Target: mean nearest-neighbour distance of NbAlO4 (P2_1/c) equal to 1.890 Å within 0.001 Å, varying pressure. Method PBEsol, code SIESTA. Only 0, 3, 6 and 9 GPa can be run, and nothing in between.

I began at 0 GPa and got 1.920 Å. The last value is too high, and pressure usually brings the atoms closer together. The next setting is therefore 6 GPa, with a result of 1.900 Å.

From a linear estimate the target lies at about 9.0 GPa, so next is 9 GPa, the closest available. It gives 1.891 Å. That is close enough to 1.890 Å to be within the tolerance, so no further runs are needed.

Each run mentioned above is listed below, in the order it was performed.

```
pressure (GPa)  mean nearest-neighbour distance (Å)
0                                             1.920
6                                             1.900
9                                             1.891
```